This search runs through 12 crystals that contain scandium to find an effective hole mass of 0.54 mₑ, allowing 0.05 mₑ. Calculations with PBE in CP2K are done for one crystal at a time. All structures had been relaxed with LDA before these calculations.

For each candidate, the minimum direct gap is already available from previous calculations.

| candidate | structure | minimum direct gap (eV) |
|---|---|---|
| La2ScAlO6 | P4/mmm | 2.8 |
| YSc3In2N6 | C2/m | 0.6 |
| La2ScNbO7 | Ama2 | 3.5 |
| YSc2In2N5 | R3m | 1.1 |
| Sr2ScNbO6 | Amm2 | 1.6 |
| LuScAl2O6 | I-42m | 3.1 |
| Sc5GaN6 | P-62m | 0.8 |
| ScZnAlO4 | R3m | 3.4 |
| LuScAlN3 | Imm2 | 1.1 |
| Sc3In2N5 | Immm | 1.1 |
| Sc3AlIn2N6 | C2/m | 0.9 |
| YScAlN3 | Imm2 | 1.0 |

In earlier results for crystals that contain scandium, the minimum direct gap and the effective hole mass mostly rise together: a larger minimum direct gap comes with a larger effective hole mass. The search uses this. La2ScNbO7 is calculated first and gives an effective hole mass of 1.48 mₑ. The result exceeds the target. The next candidate should have a smaller minimum direct gap, and Sr2ScNbO6, at 1.6 eV, is chosen. It yields 1.53 mₑ. The rule of thumb fails for Sr2ScNbO6, whose result moved away from the target. The minimum direct gap is therefore only a partial guide, and the search continues. To bring the value down, a candidate with a smaller minimum direct gap is taken: YSc3In2N6, at 0.6 eV. The result is 0.52 mₑ. The result matches the target of 0.54 mₑ within the tolerance. This crystal is the one looked for.